We want the strain along [010] under uniaxial stress that brings the band gap of Ga2O3 (C2/m) to 3.555 eV, to within 0.007 eV. Calculations with HSE06@PBE in GPAW 26.7.0 are used to find it. The relaxation of the structures was carried out with PBE, before the calculations reported here. Calculations are available only at the following settings: -1, 0, +1 and +2 %.

The search begins with a run at 0 %, which gives 3.658 eV. Since the result is too high and a single point says nothing about the direction, we add a run at -1 %, which gives 3.694 eV.

Fitting a straight line to the last two runs places the target at about +2.9 %. We take +2 %, the nearest available setting, which yields 3.552 eV. Since this is close enough to 3.555 eV, within the tolerance, no further runs are needed. The search took three runs in total.